Aim: find the biaxial strain in the (001) plane at which Ba2ZrTiO6 (P4/mmm) has a mean nearest-neighbour distance of 2.2036 Å (tolerance 0.0020 Å). Method: rigid-ion Morse, run in LAMMPS. We are restricted to -1, 0, +1 and +2 %. Any other setting cannot be run.

Began at 0 % and got 2.1785 Å.

The result is too low, and stretching a crystal usually moves its atoms apart. Moved to +2 % accordingly, which gives 2.2028 Å.

That meets the target of 2.2036 Å within tolerance. No further runs needed.